The question was which of 13 films with (11-20) faces had an electron affinity of 3.761 eV, within 0.070 eV. The electron affinity was calculated with PBEsol in VASP, one candidate at a time.

Earlier calculations had already given the band gap for every candidate. These values are collected below.

| candidate | crystal structure | film | band gap (eV) |
|---|---|---|---|
| AgSbTe2(11-20) | R-3m | 4.3 Å | 0.643 |
| KCaCO3F(11-20) | P-6m2 | 5.1 Å | 4.094 |
| LiScS2(11-20) | P-6m2 | 17.4 Å | 1.199 |
| AlN(11-20) | wurtzite | 9.4 Å | 3.011 |
| BN(11-20) | wurtzite | 7.6 Å | 3.903 |
| LiAgCl2(11-20) | R-3m | 7.4 Å | 2.535 |
| AlIn2Sb2P(11-20) | P3m1 | 6.5 Å | 0.381 |
| AgInTe2(11-20) | R-3m | 4.2 Å | 1.742 |
| Ga2PN(11-20) | R3m | 7.0 Å | 1.009 |
| MnTe(11-20) | wurtzite | 4.4 Å | 0.338 |
| Ga2InSbAs2(11-20) | P3m1 | 4.2 Å | 1.294 |
| GaIn4As5(11-20) | R3m | 8.5 Å | 0.897 |
| AlGaSbAs(11-20) | R3m | 8.3 Å | 0.750 |

In choosing among the candidates, use was made of earlier results for films with (11-20) faces: those with a larger band gap had mostly shown a smaller electron affinity.

For LiAgCl2(11-20), the first candidate, the electron affinity was 3.328 eV.

This was too low, so a crystal with a smaller band gap was taken next: AgInTe2(11-20), whose band gap was 1.742 eV. It gave 3.631 eV.

A straight line through the last two results put the target at a band gap of about 1.402 eV. Of the candidates left, Ga2InSbAs2(11-20) came nearest, at 1.294 eV, and it gave 3.760 eV.

It was thus the crystal that had been looked for, with a result matching the target of 3.761 eV.